Search over pressure for a target band gap of CdS (wurtzite)

The aim is a band gap of 1.193 eV for CdS (wurtzite), within 0.006 eV, and the pressure needed for it is determined by calculation (PBEsol, VASP). For this question, results can be obtained at 0, 1, 2, 3 and 4 GPa only.

A first run was made at 2 GPa, giving 1.149 eV. As the value is too low and the direction could not yet be judged, a second run was carried out at 1 GPa. A value of 1.117 eV was obtained. A straight line through the last two runs reaches the target at about 3.4 GPa. The nearest available setting, 3 GPa, was run next and gave 1.178 eV. The direction of the last step was correct, but it did not go far enough. At 4 GPa, further on, 1.206 eV was obtained. No available setting meets the tolerance. The results for the neighbouring settings 3 GPa and 4 GPa enclose the target of 1.193 eV, and the closer of the two is obtained with 4 GPa, at 1.206 eV. Linear interpolation between them places the target at about 3.5 GPa.

All completed runs are given in the following table, listed in the order in which they were made.

```
pressure (GPa)  band gap (eV)
2                       1.149
1                       1.117
3                       1.178
4                       1.206
```